Here I try to find, out of 10 crystals that contain silver, one whose volume per atom is 28.9 Å³ within 0.6 Å³. Each candidate is calculated separately with PBE+D3(BJ) in VASP. Each candidate's mean atomic mass is known beforehand and appears below.

```
candidate         mean atomic mass (u)
VAgP2Se6 (C2)                    69.46
AgBiPI (R3m)                    118.68
AgAuICl (Pmm2)                  116.80
AgP2HO6 (R32)                    26.68
AgBiP2Se6 (R-3)                  85.26
AgSbBr4 (P3m1)                   91.54
Ti3AgSe6 (P-3m1)                 72.53
Ag3AuI4 (P3m1)                  128.52
GaAgSeS (Pm)                     72.16
LuAgPF (R3m)                     83.20
```

For crystals that contain silver, a higher mean atomic mass has mostly gone with a larger volume per atom in earlier results, and this guided my choice. The first candidate is LuAgPF, with a volume per atom of 16.4 Å³. To bring the value up, I pick Ag3AuI4, with a higher mean atomic mass (128.52 u), and get 30.7 Å³. A linear estimate from the last two results points to a mean atomic mass near 122.82 u. The closest remaining candidate is AgBiPI, at 118.68 u, which gives 26.0 Å³. The search ends here with no match. Judging by what I have computed and by the rule I followed, the mean atomic mass should lie between 118.68 u and 128.52 u. Among the candidates I have not yet tried, none lies there. Of all the crystals I did compute, Ag3AuI4 came closest, with 30.7 Å³.